My target is a strain normal to the plane of -1.112 % for Nb2CrWN4 (Amm2), with a tolerance of 0.100 %. I vary the biaxial strain in the (001) plane and calculate each setting with PBEsol in VASP. Runs are possible only at -2, -1, +1 and +2 %, so the answer has to come from these settings.

I started at +1 %, which gives -0.543 %. The value so far was too high. Since a crystal that is stretched in a plane usually gets thinner across it, I moved to +2 %, on the side this points to, and obtained -1.098 %. This meets the target within the tolerance, so I concluded the search after two runs.